Finding the biaxial strain in the (100) plane at which Sr2HfRuO6 (C2/m) has the desired in-plane stress

At what biaxial strain in the (100) plane does the in-plane stress of Sr2HfRuO6 (C2/m) reach 2.892 GPa, within 0.300 GPa? This is determined by calculations with MACE-MPA-0 in MACE 0.3.16. Runs may be made at -1, -0.5, +0.5 and +1 %. No other settings are possible.

The search begins at -0.5 %, with a result of -1.593 GPa.

As more stretching needs more tensile stress, and the present result is too low, the setting +0.5 % lies on the appropriate side. Its run gives 1.548 GPa.

A linear estimate through the two latest runs gives about +0.93 %. The run at the nearest setting, +1 %, yields 3.035 GPa.

This agrees with the target of 2.892 GPa within the tolerance. The search stops.